We are given 11 crystals with the cubic perovskite structure and need one with a formation energy of −1.59 eV/atom, to within 0.05 eV/atom. Candidates are calculated one by one using PBE in GPAW 26.7.0.

From earlier calculations we already have the mean nearest-neighbour distance for every candidate:

| candidate | mean nearest-neighbour distance (Å) |
|---|---|
| KPbBr3 | 3.2316 |
| TlSnF3 | 2.5474 |
| CsPbCl3 | 3.0972 |
| RbGeBr3 | 3.0126 |
| KNbO3 | 2.1758 |
| AlInO3 | 2.0162 |
| LaFeS3 | 2.4858 |
| NbPbO3 | 2.2068 |
| TiSnO3 | 2.1376 |
| MgAgF3 | 2.1583 |
| KMgF3 | 2.1934 |

Earlier results for crystals with the cubic perovskite structure show that those with a larger mean nearest-neighbour distance mostly have a higher formation energy. This guides the choice of the next candidate. A first calculation on KMgF3 returns −3.27 eV/atom. As the value falls short of the target, the next candidate should have a larger mean nearest-neighbour distance. This is KPbBr3, at 3.2316 Å, which gives −1.29 eV/atom. By a straight line through the two latest results, the target lies near a mean nearest-neighbour distance of 3.0743 Å. Trying CsPbCl3 (3.0972 Å) gives −1.57 eV/atom. With this crystal the search ends after three runs.